## Adjusting the strain along [100] under uniaxial stress to set the minimum optical phonon frequency of AgMo (Cmmm)

In this section, the strain along [100] under uniaxial stress was sought at which the minimum optical phonon frequency of AgMo (Cmmm) reached 89.3 cm⁻¹ to within 1.0 cm⁻¹. The runs were made with PBEsol in VASP 6.6.1. Calculations could be performed at -2.4, -1.2, 0, +1.2 and +2.4 %, and at these settings alone.

The value obtained in the first run, at 0 %, was 82.5 cm⁻¹.

The value was too low. Since one run alone did not indicate the direction, a second one followed at +1.2 %, giving 89.6 cm⁻¹.

This lay within the tolerance of the target, and the search ended there after two runs.

Interpolated between the runs, the setting for exactly 89.3 cm⁻¹ came out at about +1.15 %.